Using UPET 0.3.1 at the PET-OMAD-S level, we search for the pressure at which Ti (P6/mmm) attains a lattice parameter c of 2.795 Å, to within 0.003 Å. No settings other than 0, 2, 4 and 8 GPa were included in the calculations.

The first calculation, at 2 GPa, gives 2.775 Å.
The present value is too low. Because pressure usually shortens the lattice parameters, the appropriate next setting is 0 GPa, and this yields 2.794 Å.
Agreement with 2.795 Å is thus achieved within the tolerance, concluding the search after two runs.